Searching crystals that contain tantalum for a target density

Which of 15 crystals that contain tantalum has a density of 9.77 g/cm³, within 0.30 g/cm³? Each candidate is calculated in turn. The calculations use PBEsol in GPAW.

For all candidates, the mean atomic mass is known in advance. The values follow.

| candidate | structure | mean atomic mass (u) |
|---|---|---|
| Sr2TaAlS6 | C2/m | 57.6 |
| HfTa2Si4Ge2 | C222 | 88.7 |
| TaCu | WC type | 122.2 |
| TaNbAl6 | P-6m2 | 54.5 |
| TaNbC2 | Imm2 | 74.5 |
| TaCu | CsCl type | 122.2 |
| LaTaSi2O8 | I-4m2 | 42.0 |
| Ta3NbC2 | C2/m | 110.0 |
| Ca2TaBiO6 | Fm-3m | 56.6 |
| TaSnS2 | P6_3/mmc | 90.9 |
| HfTaV2Si4 | Pmmm | 71.7 |
| Ta3Al5W2 | P4/mmm | 104.5 |
| LaYTaNbO8 | C2 | 52.5 |
| Ta2NbV2C5 | Immm | 61.7 |
| Ca2TaBiO6 | C2/m | 56.6 |

Among crystals that contain tantalum, a higher mean atomic mass mostly goes with a higher density. Earlier results show this. The choice of candidate follows from it. First candidate: TaCu (WC type). The calculation gives 13.50 g/cm³. That is too high. The next candidate has a lower mean atomic mass. It is HfTa2Si4Ge2, with a mean atomic mass of 88.7 u. It gives 9.63 g/cm³. That is the crystal looked for. No further candidates are needed.